Finding the pressure that gives Sb (Pm-3m) a chosen change in volume per atom

We want to find the pressure at which Sb (Pm-3m) has a change in volume per atom of −1.62 %, with a tolerance of 0.10 %. To do this, we run PBEsol calculations in SIESTA 5.4.2 at several settings. The calculations can only be run at the following settings: 0.5, 1, 1.5 and 2 GPa.

We begin at 1.5 GPa and obtain −2.40 %.

The result lies below the target, but from a single run the right direction is unknown. A run at 0.5 GPa gives −0.77 %.

Assuming the result changes linearly through the last two runs, the target lies at about 1.02 GPa. Using the nearest possible setting, 1 GPa, we obtain −1.57 %.

This result meets the target within the tolerance, so we stopped the search at this point.